The biaxial strain in its plane is sought at which the band gap of SnO (single layer) reaches 3.46 eV, within 0.01 eV. This is answered by calculations with r2SCAN in the unnamed code. Calculations can be carried out at -1.2, 0, +1.2 and +2.4 %, and at no other settings.

First, +2.4 % is tried. It gives 3.36 eV.

Too low a value was returned by the first run. That run had been made at an extreme setting. For this reason the remaining candidates all lie on one side, and +1.2 % is taken next. The result is 3.42 eV.

From a linear estimate, the target is expected near +0.4 %. So 0 % is used, as the closest setting. The result is 3.44 eV.

A straight line through the last two runs reaches the target at about -1.2 %. The nearest available setting is -1.2 %. It gives 3.46 eV.

The tolerance is met, so no further runs are needed.